The question is which biaxial strain in the (110) plane gives LaCo2SiGe (I4mm) a density of states near the Fermi level of 0.843 states/eV per atom, with a tolerance of 0.004 states/eV per atom. Runs with PBEsol in CP2K settle it. The setting must come from the list -2.25, -1.5, -0.75 and 0 %, as these are the only values at which a run is possible.

A first calculation at 0 % returns 0.761 states/eV per atom. With the first run at the outermost setting and its value too low, all remaining settings lie on a single side. The calculation therefore continues with -1.5 %, which yields 0.804 states/eV per atom.

The last two runs, joined by a straight line, point to roughly -2.86 %. We choose -2.25 %, the nearest available setting, and find 0.842 states/eV per atom. This meets the target 0.843 states/eV per atom within the tolerance and ends the search after three runs.